At which share of Ir replaced by Rh does the volume per atom of Co3Ir (P-6m2) come to 12.098 Å³, within 0.007 Å³? Calculations with PBE in GPAW are used to answer this. Results can be obtained for 0, 33.3, 66.7 and 100 %, and for no setting in between or beyond.

A first run at 100 % yields 12.005 Å³. Starting from an extreme setting gave a value that is too low. That leaves settings on one side only, and the next run, with 33.3 %, gives 12.095 Å³. This is within the tolerance, and the search ends here.